## Finding the biaxial strain in the (10-10) plane that gives Nb5N6 (P6_3/mcm) the wanted density

At which biaxial strain in the (10-10) plane does the density of Nb5N6 (P6_3/mcm) reach 7.56 g/cm³, within 0.01 g/cm³? I ran PBE calculations in VASP to find out. The settings we could run are -2.4, -1.6, -0.8 and 0 %. Nothing in between was computed.

First run at −0.8 %: 7.49 g/cm³. Stretching a crystal usually lowers its density. Given that the value is too low, −1.6 % is the sensible next setting, and it gives 7.56 g/cm³. That is within the tolerance, so the search stops here.